**Finding the biaxial strain in the (0001) plane that gives Ge3Sn (P3m1) a set volume per atom**

The task: find the biaxial strain in the (0001) plane that gives Ge3Sn (P3m1) a volume per atom of 26.353 Å³, within 0.050 Å³. We calculate with PBEsol in GPAW. The runs exist for -0.8, 0, +0.8 and +1.6 %, and for no other settings.

The first run, at 0 %, gives 25.685 Å³. Our current result is too low. Because stretching a crystal usually gives it more volume, we choose +1.6 % next. That run gives 26.363 Å³.

This is close enough. We end the search here. To hit 26.353 Å³ exactly, the setting would be about +1.576 %, by interpolation between the runs.